### Finding the pressure at which Si2GeN4 (Pm) reaches a given density

Our task is to locate the pressure that brings the density of Si2GeN4 (Pm) to 3.96 g/cm³, within 0.02 g/cm³, by means of PBE calculations in the unnamed plane-wave code. The search is restricted to the settings at which runs can be performed, namely 0, 5, 10 and 20 GPa.

Starting at 0 GPa, we obtain 3.88 g/cm³. We know from physics that pressure raises the density. With the present value too low, the appropriate next setting is 10 GPa, and the calculation there gives 4.05 g/cm³. From a linear estimate based on the last two runs, the target should be reached at about 4.7 GPa. The run at 5 GPa, the nearest possible setting, gives 3.97 g/cm³. This agrees with the target within the tolerance, and the search concludes.